The aim is to find the biaxial strain in the (001) plane that brings the mean nearest-neighbour distance of LaAs (rock salt) to 3.082 Å, within 0.002 Å. We answer this with PBE in VASP. The available settings are limited to 0, +1.5, +3 and +4.5 %.

A first run at 0 % gives a value of 3.096 Å.

Because the first run already sits at the end of the available range and its result is too high, the search continues on the one remaining side with +1.5 %, which yields 3.082 Å.

This satisfies the tolerance, and the search concludes.